## CdGeBr6 (single layer): search over share of Br replaced by Cl for a target lattice parameter a

Aim of this series: the share of Br replaced by Cl giving CdGeBr6 (single layer) a lattice parameter a of 6.317 Å within 0.020 Å, found from runs with PBEsol in GPAW 26.7.0. Only the settings 0, 33.3, 66.7, 83.3 and 100 % were available for runs.

First run at 33.3 %: 6.589 Å. Too high. With only one point the direction was not known, so a second run followed at 66.7 %, giving 6.456 Å. Still short of the target after a step in the right direction, so the setting was moved on to 83.3 %. Result: 6.409 Å. Since the last step had not gone far enough, the next run went further, to 100 %, and gave 6.326 Å. The result lay within the tolerance, so the search stopped there.

The runs were as follows, in the order they were done.

| share replaced (%) | a (Å) |
|---|---|
| 33.3 | 6.589 |
| 66.7 | 6.456 |
| 83.3 | 6.409 |
| 100 | 6.326 |